The question was which of 14 crystals of space group I-42d has a transverse speed of sound of 2.719 km/s, within 0.100 km/s. We calculated the transverse speed of sound for one candidate at a time with PET-MAD-S 1.6 in UPET. Values of mean nearest-neighbour distance for all candidates were available from earlier calculations:

```json
[
  {"candidate": "AgGaS2", "mean nearest-neighbour distance (Å)": 2.36},
  {"candidate": "GaCuSe2", "mean nearest-neighbour distance (Å)": 2.42},
  {"candidate": "ZnSnAs2", "mean nearest-neighbour distance (Å)": 2.50},
  {"candidate": "Zr2SiN4", "mean nearest-neighbour distance (Å)": 1.84},
  {"candidate": "AgInTe2", "mean nearest-neighbour distance (Å)": 2.80},
  {"candidate": "CuAsN2", "mean nearest-neighbour distance (Å)": 1.88},
  {"candidate": "ZnSiSb2", "mean nearest-neighbour distance (Å)": 2.60},
  {"candidate": "BSi2As", "mean nearest-neighbour distance (Å)": 2.12},
  {"candidate": "CdSnBi2", "mean nearest-neighbour distance (Å)": 2.91},
  {"candidate": "TlAgS2", "mean nearest-neighbour distance (Å)": 2.55},
  {"candidate": "In2AsP", "mean nearest-neighbour distance (Å)": 2.58},
  {"candidate": "CuSiP2", "mean nearest-neighbour distance (Å)": 2.25},
  {"candidate": "CdSiAs2", "mean nearest-neighbour distance (Å)": 2.44},
  {"candidate": "CdSnSb2", "mean nearest-neighbour distance (Å)": 2.83}
]
```

For crystals of space group I-42d, earlier results indicated that the transverse speed of sound is mostly lower where the mean nearest-neighbour distance is larger. The choice was guided by this.

A first calculation for In2AsP gave 2.284 km/s. Since the result was too low, we chose CdSiAs2, with a smaller mean nearest-neighbour distance (2.44 Å). Its result was 2.600 km/s. A straight line through the last two results put the target at a mean nearest-neighbour distance of about 2.39 Å. The nearest remaining candidate was GaCuSe2 (2.42 Å), which gave 2.246 km/s. Against the rule of thumb, GaCuSe2 took the result further from the target. The mean nearest-neighbour distance alone did not decide it, and we continued. Since the result was too low, we chose AgGaS2, with a smaller mean nearest-neighbour distance (2.36 Å). Its result was 2.061 km/s. For AgGaS2, the value moved away from the target, which showed that the mean nearest-neighbour distance was not the only factor. We carried on with the search. Since the result was too low, we chose CuSiP2, with a smaller mean nearest-neighbour distance (2.25 Å). Its result was 2.690 km/s. So this was the crystal in question, found after five runs.